Search for a target refractive index among crystals of three elements

Calculations with PBE in Quantum ESPRESSO are used to identify, among 13 crystals of three elements, a crystal with a refractive index of 2.932, within 0.050. Candidates are taken one at a time.

Values of band gap from earlier calculations are available for all candidates and are given below.

```
candidate         structure  band gap (eV)
Mg4Se3S               Pm-3m          1.885
Ag2CO3                 C2/c          1.477
NaNO3                  R-3c          3.002
CsMgCl3            P6_3/mmc          5.101
BaBrCl               P4/nmm          4.407
LiBeSb             P6_3/mmc          0.961
SrHfO3               I4/mcm          4.185
SiGeO4                  I-4          4.658
YAuO2              P6_3/mmc          2.758
PbTiO3               I4/mcm          1.612
MgSiP2                I-42d          1.377
KTaO3      cubic perovskite          2.158
AlInO3                  R3c          2.314
```

Earlier results for crystals of three elements show that a larger band gap mostly goes with a lower refractive index. This tendency guided the choice of candidates. The first candidate is CsMgCl3, with a calculated refractive index of 1.621. Since the result is too low, KTaO3 is chosen next for its smaller band gap of 2.158 eV. Its calculated value is 2.323. The value falls short of the target. The next candidate therefore has a smaller band gap: MgSiP2, at 1.377 eV, which gives 2.936. Its value lies within the tolerance, and it is thus the crystal sought.